Which of 9 crystals of four elements has a transverse speed of sound of 2.481 km/s, within 0.070 km/s? Candidates are calculated one after another with MACE-MPA-0, run in MACE 0.3.16.

For guidance, the already known mean atomic mass of every candidate is tabulated below.

```
candidate	structure	mean atomic mass (u)
Hf2TiWO8	C222	60
ZrTiMoN3	I4mm	46
TiTaTe2Se2	Pm	107
AlIn3Sb3N	R3m	94
NiCuAg4Sb2	Pmm2	100
CsNiP3O9	R3	31
CdGeH2O4	Pm	31
BaSrAl4Ga4	C2/m	61
BaSrCu2O4	P-1	52
```

Earlier results for crystals of four elements show that those with a higher mean atomic mass mostly have a lower transverse speed of sound. This was used to guide the choice.

First candidate: BaSrCu2O4. Result: 2.646 km/s. Above target, so the next candidate has a higher mean atomic mass: Hf2TiWO8 at 60 u, giving 2.458 km/s. The target of 2.481 km/s is met by this crystal. The search is complete after two runs.